## Biaxial strain in the (001) plane needed for a chosen mean nearest-neighbour distance in ScAlGaInO6 (Cm)

We look for the biaxial strain in the (001) plane at which ScAlGaInO6 (Cm) has a mean nearest-neighbour distance of 1.8759 Å. A deviation of up to 0.0006 Å is accepted. Each run is a PBE calculation with VASP. Only the settings -1.5, -0.75, 0, +0.75 and +1.5 % are available for runs.

The first run, at +0.75 %, gives 1.8853 Å. The last result is too high. The relevant physics is that stretching a crystal usually moves its atoms apart. 0 % lies on the side this suggests. Its result is 1.8822 Å.

A linear estimate from the last two points puts the target near -1.52 %. We run -1.5 %, the closest setting. It gives 1.8762 Å. This value is close enough to the target of 1.8759 Å. The search took three runs.

This table gathers all runs described so far. Each row is one run, in order.

```json
[
  {"strain (%)": 0.75, "mean nearest-neighbour distance (Å)": 1.8853},
  {"strain (%)": 0, "mean nearest-neighbour distance (Å)": 1.8822},
  {"strain (%)": -1.5, "mean nearest-neighbour distance (Å)": 1.8762}
]
```